The aim is to find which of 11 crystals that contain mercury has a mean nearest-neighbour distance of 2.5550 Å, within 0.0300 Å. The mean nearest-neighbour distance is calculated for one candidate at a time, with SevenNet-0+D3(BJ) in SevenNet.

Each candidate's mean atomic mass is already available. The values are given below.

```
candidate    structure  mean atomic mass (u)
CdHg3Se4            Cm                   129
Cd2HgSeS2         Imm2                    95
Hg3PBrO4         P2_13                    86
Li2HgGeO4       C222_1                    44
MgHg3Te4            Pm                   142
ZrTa2HgO8           Cm                    65
HgSe       zinc blende                   140
K2HgF4          I4/mmm                    51
Zn2HgO3             R3                    63
HgBr            I4/mmm                   140
HgSO4           Pmn2_1                    49
```

For crystals that contain mercury, earlier results link mean atomic mass and mean nearest-neighbour distance. Those with a higher mean atomic mass mostly have a larger mean nearest-neighbour distance. This relation guides the choice.

The first candidate, HgSe, gives 2.6786 Å. The result is above the target. The next candidate, CdHg3Se4, has a lower mean atomic mass of 129 u and gives 2.6670 Å. Since the result is too high, Cd2HgSeS2 is chosen next for its lower mean atomic mass of 95 u. It yields 2.5693 Å. The target is reached with Cd2HgSeS2, which gives 2.5693 Å, after three runs.